For 15 crystals that contain lead I look for a density of 6.914 g/cm³, allowing 0.100 g/cm³. The density is calculated in UPET with PET-OMat-S, one candidate after another.

I list the candidates with their mean atomic mass, which is known in advance.

```
candidate,mean atomic mass (u)
Pb6Te2Se3S (Pm),147.28
SiGe3Pb4C8 (I-4m2),73.18
ZnPb3 (Fm-3m),171.74
SnPb5Se3S3 (Cm),123.98
Pb2TeSe (R-3m),155.24
Ga2PbO4 (Cc),58.66
Si3Pb5 (R3m),140.03
Si5PbC6 (P3m1),34.97
NiMoPb2O6 (Fm-3m),66.50
SnPb4Se3S2 (R-3m),124.85
Na2PbPN (P4/mmm),59.63
Mg2Pb (antifluorite),85.27
MgMoPb2O6 (I4/m),63.06
Sc2SnPbO6 (P4/mmm),51.18
Ge2Pb5C3 (Imm2),121.73
```

I choose candidates with the help of earlier results for crystals that contain lead: in these, the mean atomic mass and the density mostly rise together, so a higher mean atomic mass points to a higher density.

Beginning with Si5PbC6, I get 4.971 g/cm³. Since the result lies below the target, I choose a candidate with a higher mean atomic mass. It is Mg2Pb (85.27 u), and the result is 5.146 g/cm³. Too low. I therefore pick Si3Pb5, whose mean atomic mass is higher at 140.03 u, and obtain 6.877 g/cm³. The search is complete after three runs, since this is the crystal sought.